**Li3N (P6/mmm): finding the biaxial strain in the (10-10) plane that gives the wanted in-plane stress**

Goal: an in-plane stress of 2.09 GPa for Li3N (P6/mmm), within 0.40 GPa, by adjusting the biaxial strain in the (10-10) plane. Calculations: PBEsol, VASP 6.6.1. The only settings available for runs are -3, -1.5, +1.5 and +3 %.

The first run, at +3 %, gives 3.67 GPa.

The result so far is too high. Since more stretching needs more tensile stress, I moved to +1.5 %, which gives 1.98 GPa.

The target of 2.09 GPa is met within the tolerance, and the search stops.

Interpolated between runs, 2.09 GPa falls at roughly +1.60 %.